## Lattice parameter a across crystals of space group P4/mmm that contain oxygen: finding a suitable candidate

Target: a lattice parameter a of 3.88 Å, within 0.01 Å. Candidates: 11 crystals of space group P4/mmm that contain oxygen. Method: optB88-vdW in VASP, one crystal per run. The candidates and their known mean atomic mass are listed below.

| candidate | mean atomic mass (u) |
|---|---|
| Ba2GaSbO6 | 56.2 |
| Ca2GaSbO6 | 36.8 |
| NaLaHf2O6 | 61.5 |
| Sr2GaSbO6 | 46.3 |
| Ba2ZrTiO6 | 51.0 |
| Ba2HfTiO6 | 59.7 |
| SrCrO2 | 42.9 |
| BaZrAl2O6 | 37.9 |
| SrNiO2 | 44.6 |
| SrCuO2 | 45.8 |
| Ba2TiNbO6 | 51.1 |

Among crystals of space group P4/mmm that contain oxygen, a higher mean atomic mass has mostly gone with a larger lattice parameter a in earlier results, and this guides which candidate to try next. First up is SrNiO2, with a calculated lattice parameter a of 3.85 Å. That is below the target, so the next candidate should have a higher mean atomic mass: Sr2GaSbO6, whose mean atomic mass is 46.3 u. It gives 3.97 Å. A straight line through the last two results suggests a mean atomic mass near 45.0 u. SrCuO2, at 45.8 u, is the nearest remaining candidate and yields 3.95 Å. The search ends without a result. Its guiding rule points to a mean atomic mass in the range 44.6 u to 45.8 u, but the list of untried candidates contains nothing in that range. For reference, the closest value obtained was 3.85 Å, for SrNiO2.